### A search over share of S replaced by Te for a chosen mean nearest-neighbour distance of GeS (single layer)

For GeS (single layer), the question was at which share of S replaced by Te its mean nearest-neighbour distance would equal 2.5335 Å, to within 0.0080 Å. Runs with MACE-MPA-0 in MACE were made to answer it. Runs were possible at 0, 25, 50 and 75 % and at no intermediate or further settings.

The first value obtained, at 75 %, was 2.6128 Å. At the outermost setting the value was too high. This left the settings on one side only, and of these 50 % was taken next. It gave 2.5360 Å. This was within the tolerance, and the search ended there.